We sought, among 8 crystals that contain zirconium, one with an effective electron mass of 0.718 mₑ, within 0.020 mₑ. The effective electron mass was calculated for one candidate at a time, using LDA in SIESTA 5.4.2. Structural relaxation had been carried out beforehand with PBE.

Below, the candidates are listed together with their band gap, taken from earlier calculations.

| candidate | structure | band gap (eV) |
|---|---|---|
| BaZr2PbO6 | Pmm2 | 3.15 |
| Ba2ZrHfSO5 | Imma | 2.25 |
| Zr3HfO8 | R-3m | 3.20 |
| ZrSi5N8 | I-4 | 3.12 |
| ZrSi2GeO8 | I-4m2 | 0.95 |
| ZrSiGe2O6 | P4/mmm | 0.88 |
| ZrHf3O8 | Cmmm | 3.50 |
| ZrHfSiGeO8 | P2 | 3.05 |

For crystals that contain zirconium, earlier results indicate that the effective electron mass is mostly larger where the band gap is larger. This served as a guide in the search. With ZrSiGe2O6 as the first candidate, the effective electron mass is 0.226 mₑ. Next, ZrHfSiGeO8 was chosen for its larger band gap of 3.05 eV, since the previous value was too low. It yields 0.719 mₑ. No other candidates were needed, because this crystal meets the target of 0.718 mₑ within the tolerance.